# GaIn3Se3S (P3m1): minimum optical phonon frequency against pressure

Task: find the pressure at which GaIn3Se3S (P3m1) has a minimum optical phonon frequency of 24.51 cm⁻¹, within 0.80 cm⁻¹. The runs use PBE+D3(BJ) in VASP. We can run the calculation at 0, 2, 4 and 8 GPa only.

Start at 0 GPa. The result is 17.13 cm⁻¹. The first value was too low, and it came from an end setting. Only one direction is open. The next run uses 4 GPa and gives 31.02 cm⁻¹. A straight line through the last two runs reaches the target at about 2.1 GPa. The nearest available setting is 2 GPa. It gives 24.92 cm⁻¹. The value lies within the tolerance, so we stop.